Among 9 crystals of space group C2/m, one with a minimum direct gap of 0.75 eV is wanted. Results within 0.07 eV count as a match. The minimum direct gap comes from r2SCAN calculations in GPAW 26.7.0, done for one candidate after another.

Each candidate has a known mean atomic mass. These values are given below.

```
candidate  mean atomic mass (u)
Hg2Pb3S5                 118.31
Al2O3                     20.39
Ge5TeSe4                  80.66
ZrHfSn2S8                 63.63
YScN2                     40.47
NaPSe2                    52.98
RbSb2                    109.66
BaBiO3                    78.86
Al2Sn2O7                  36.67
```

The choice of candidate follows earlier results. For crystals of space group C2/m, the minimum direct gap mostly falls as the mean atomic mass rises.

1. First, YScN2 is calculated. The result is 1.03 eV.
2. Since the value is too high, the search moves to a higher mean atomic mass. The next candidate is NaPSe2, with 52.98 u. It gives 0.89 eV.
3. From the last two results, a straight line points to a mean atomic mass near 65.49 u. Among those left, ZrHfSn2S8 has the closest value, 63.63 u. The calculation gives 0.74 eV.

This crystal meets the target. No further candidates need to be checked.